Here the task is to find, among 13 crystals of space group P3m1, a crystal with a shear modulus of 42.3 GPa, within 1.0 GPa. The shear modulus is calculated in SIESTA 5.4.2 with AM05, candidate by candidate. For each candidate the formation energy is already known from earlier work of this kind and appears in the table that follows.

```
candidate    formation energy (eV/atom)
Cd2TeSe                           -0.39
RbAu3PBr                          -0.23
GaIn2Sb3                          -0.11
Zn2HgS3                           -0.49
TiHgN2                            -0.52
Zn6Se5S                           -0.63
Zn2TeSe                           -0.41
WMoN2                             -0.35
AlGaInAs3                         -0.31
Rb2Au6P2IBr                       -0.21
MgCdO2                            -1.75
MgZnO2                            -2.01
CdCuS2                            -0.25
```

The choice of candidates rests on earlier results for crystals of space group P3m1: in these, a higher formation energy usually comes with a lower shear modulus.

The first candidate is Rb2Au6P2IBr, whose shear modulus comes out as 8.7 GPa.

The result is too low. The next candidate therefore has a lower formation energy: MgCdO2, at -1.75 eV/atom, which gives 29.2 GPa.

Too low a result calls for a lower formation energy. The choice falls on MgZnO2, whose formation energy is -2.01 eV/atom, and it gives 41.9 GPa.

The result agrees with 42.3 GPa within the tolerance, which identifies this crystal as the one sought.